We want the biaxial strain in the (001) plane at which BaSrZr2O6 (Pmm2) has a band gap of 3.29 eV, give or take 0.01 eV. I used PBE in SIESTA to find it. The geometries come from an earlier relaxation with r2SCAN. That is not the method behind the values here. I can only run it at -1.5, -0.75, 0, +0.75 and +1.5 %.

At 0 %, the first result is 3.17 eV. This is too low. I needed a second point to see the direction. At -0.75 % I get 3.23 eV. The linear estimate from the last two runs is about -1.50 %. I used -1.5 %, the closest setting, and got 3.29 eV. That is close enough to the target of 3.29 eV, and I stopped there.